## A wanted density of states near the Fermi level for LiTi3S6 (P-3m1): finding the right biaxial strain in the (0001) plane

The task is to find the biaxial strain in the (0001) plane at which LiTi3S6 (P-3m1) has a density of states near the Fermi level of 0.393 states/eV per atom, within 0.006 states/eV per atom. For this, calculations are made with vdW-DF-cx in SIESTA. A different method, PBE+D3(BJ), had been used to relax the crystal structures before these calculations were made. Runs are restricted to a fixed set of settings, namely 0, +1, +2 and +3 %.

To begin with, a calculation is made at +3 %. It gives 0.446 states/eV per atom. The first run was made at an end of the range, and the value obtained was too high. Only the settings on one side therefore remain, so +2 % is tried next. It gives 0.406 states/eV per atom. The value has moved towards the target, but not far enough. So the setting is moved further in the same direction, to +1 %, where 0.376 states/eV per atom is obtained. For the target of 0.393 states/eV per atom, the two neighbouring settings +1 % and +2 % bracket the value, but each misses it by more than the tolerance. The closest result is therefore taken: 0.406 states/eV per atom, obtained with +2 %. A linear estimate places the target at about +1.6 %.